# Matching a target maximum zone-centre phonon frequency without LO shift within crystals that contain copper

This section searches 13 crystals that contain copper for a maximum zone-centre phonon frequency without LO shift of 169.91 cm⁻¹, with a tolerance of 20.00 cm⁻¹. The maximum zone-centre phonon frequency without LO shift is calculated for each candidate in turn, with MACE-MPA-0 in MACE.

For each candidate, the mean nearest-neighbour distance is already known from earlier calculations:

```
candidate   structure  mean nearest-neighbour distance (Å)
Ti2AlCuO6          R3                                1.914
ZnCu3O4          Cmmm                                2.018
TaNbCu2O6          R3                                2.011
GaCoCu2       Heusler                                2.520
SrCuSb       P6_3/mmc                                2.886
CuPt8          I4/mmm                                2.741
Ni3Cu3Sn2        Pmm2                                2.598
SrAl2Cu2O6     I4/mcm                                1.837
NbCo2Cu          P3m1                                2.538
Al8CoNi4Cu       P2/m                                2.437
Co2Ni2Cu         R-3m                                2.467
Co2Cu2Ag         C2/m                                2.514
Mn2AlCu          Pmmm                                2.613
```

For crystals that contain copper, earlier results suggest that the maximum zone-centre phonon frequency without LO shift is mostly lower where the mean nearest-neighbour distance is larger. The choice of candidates follows this trend. First, NbCo2Cu is calculated. Its maximum zone-centre phonon frequency without LO shift is 235.10 cm⁻¹. Too high, so Mn2AlCu is tried next, with a larger mean nearest-neighbour distance of 2.613 Å. Its result is 288.06 cm⁻¹. The result for Mn2AlCu does not follow the rule of thumb and lies further from the target. Other factors besides the mean nearest-neighbour distance play a part, and the search goes on. To bring the value down, a crystal with a larger mean nearest-neighbour distance is chosen: CuPt8, at 2.741 Å. It gives 172.19 cm⁻¹. This crystal is the one that was looked for, so the search ends after three runs.